At what strain along [001] under uniaxial stress does the birefringence of MgTe (zinc blende) reach 0.0099, within 0.0007? Calculations with PBEsol+D3(BJ)-ATM in the unnamed plane-wave code are used to answer this. Calculations are available at the following settings only: -1, 0, +1 and +2 %.

Starting at -1 %, one obtains -0.0049. The search began at the end of the range. That first value was too low. So the remaining settings all lie on one side. Next comes +1 %, which gives 0.0049. A linear estimate from the last two results places the target near +2.0 %. The closest setting that can be used is +2 %, which yields 0.0097. That result lies within the tolerance, and the search is complete.

For reference, the runs are set out below in the order in which they were made.

\begin{tabular}{lr}
\hline
strain (\%) & birefringence, extraordinary less ordinary index \\
\hline
-1 & -0.0049 \\
1 & 0.0049 \\
2 & 0.0097 \\
\hline
\end{tabular}